Search over 15 crystals that contain yttrium for a band gap of 2.01 eV, within 0.05 eV. One r2SCAN+rVV10 calculation per candidate, run in VASP. The table lists the mean nearest-neighbour distance of each candidate, taken from earlier calculations.

```
candidate     structure  mean nearest-neighbour distance (Å)
YCd3              Fm-3m                                 3.07
YPd3         Cu3Au type                                 2.89
Y6ScAlN8           P2/m                                 2.35
YN             P6_3/mmc                                 2.32
YScAlN3            Imm2                                 2.15
YPdSn      half-Heusler                                 2.86
YAl2InN4           P2/m                                 2.14
YPbPI2            P-6m2                                 3.02
YAlNi             P-62m                                 2.67
YScAl2N4           Pmmm                                 2.18
Y2C                R-3m                                 2.48
YSc2InN4         I4/mmm                                 2.31
Y2Te2S             R-3m                                 2.95
YScGaN3            I4mm                                 2.14
YSc2AlN4           P2/m                                 2.22
```

In earlier results for crystals that contain yttrium, mean nearest-neighbour distance and band gap mostly move in opposite directions: a larger mean nearest-neighbour distance goes with a smaller band gap. The next candidate is chosen on that basis.

The search starts at Y2Te2S, which gives a band gap of 0.78 eV.

Too low. YSc2AlN4, whose mean nearest-neighbour distance is 2.22 Å, is smaller in mean nearest-neighbour distance and gives 0.66 eV.

YSc2AlN4 does not follow the trend in mean nearest-neighbour distance and moves away from the target. Proceeding with the remaining candidates. To bring the value up, YAl2InN4 is chosen for its smaller mean nearest-neighbour distance (2.14 Å). Result: 1.98 eV.

This crystal meets the target within the tolerance. The search stops here.